The pressure at which GeO2 (rutile) reaches the wanted lattice parameter a

Our aim was to tune the pressure until the lattice parameter a of GeO2 (rutile) came within 0.002 Å of 4.425 Å. All runs were done in VASP with PBEsol. Only the settings 0, 1.5, 3 and 6 GPa were possible for the runs.

At 3 GPa, the result is 4.402 Å. So far the value is too low. We know that pressure usually shortens the lattice parameters, so the next step was 1.5 GPa, which gave 4.414 Å.

A linear estimate based on the last two runs gives about 0.1 GPa. We ran 0 GPa, as close to that as possible, and obtained 4.426 Å. That lies within the tolerance of the target, so no more runs are needed.